We wish to identify which of 10 crystals of the NiAs type comes within 0.3 g/cm³ of a density of 5.3 g/cm³. Each candidate is calculated separately in MACE 0.3.16 with MACE-MPA-0.

For every candidate the mean atomic mass is already known, as listed in the following table.

```
candidate  mean atomic mass (u)
WP                          107
CoNi                         59
WC                           98
CoCu                         61
VS                           42
CoS                          45
VSe                          65
InN                          64
CuSe                         71
MnSb                         88
```

To choose among the candidates, we can draw on earlier results for crystals of the NiAs type. In these, crystals with a higher mean atomic mass mostly have a higher density.

To begin with, we calculate WC and find a density of 15.6 g/cm³.

We are above the target, so we look for a lower mean atomic mass. The choice falls on VS, with 42 u, which gives 5.2 g/cm³.

Since the value lies within the tolerance, this is the crystal we set out to find. In total the search required two runs.